Among 11 crystals that contain manganese, we are looking for one with a density of states near the Fermi level of 0.968 states/eV per atom, within 0.020 states/eV per atom. We compute the density of states near the Fermi level for one crystal after another, using PBEsol in Quantum ESPRESSO.

Here is the volume per atom for each candidate, known from earlier calculations:

```
candidate   structure  volume per atom (Å³)
CsMn2P2        I4/mmm                20.319
Ti2MnCoSb2        R3m                17.135
MnPt        CsCl type                14.535
V2MnRu         P4/mmm                12.239
RbMnTe2         I-4m2                33.253
Mn4Cu            R-3m                10.566
MnGaPt2       Heusler                14.400
MnN         NiAs type                 7.956
Mn5Mo3         P4/mmm                12.547
MnCr3Te4         P2/m                21.343
MnNiRhGe        F-43m                12.698
```

Among crystals that contain manganese, earlier results show that a larger volume per atom mostly comes with a lower density of states near the Fermi level. This guides which candidate we try next.

First up is Mn4Cu, with a density of states near the Fermi level of 1.070 states/eV per atom. The result exceeds the target, so a larger volume per atom is needed. MnNiRhGe has 12.698 Å³ and gives 0.788 states/eV per atom. If we draw a straight line through the last two points, the target sits near a volume per atom of 11.337 Å³. The nearest remaining candidate is V2MnRu, at 12.239 Å³, which gives 0.801 states/eV per atom. Here is where the search stops. The rule that guided us, together with everything computed so far, puts the volume per atom we need somewhere between 10.566 Å³ and 12.239 Å³, and none of the remaining candidates lies in that range. The nearest result came from Mn4Cu, with 1.070 states/eV per atom, compared with the target of 0.968 states/eV per atom.